At which biaxial strain in the (0001) plane does GaN (wurtzite) attain a minimum direct gap of 2.689 eV (tolerance 0.020 eV)? This is addressed with TASK calculations performed in GPAW. Geometries were taken from a preceding PBEsol relaxation. Calculations are available only at the following settings: 0, +1, +2 and +3 %.

Starting at +2 %, the calculation returns 2.840 eV. The result is above the target. A single run does not indicate the direction, so 0 % is tested next, giving 3.129 eV.

The linear estimate is +3.0 %. The nearest setting, +3 %, is calculated next and gives 2.686 eV. The target of 2.689 eV is thus reached within tolerance after three runs.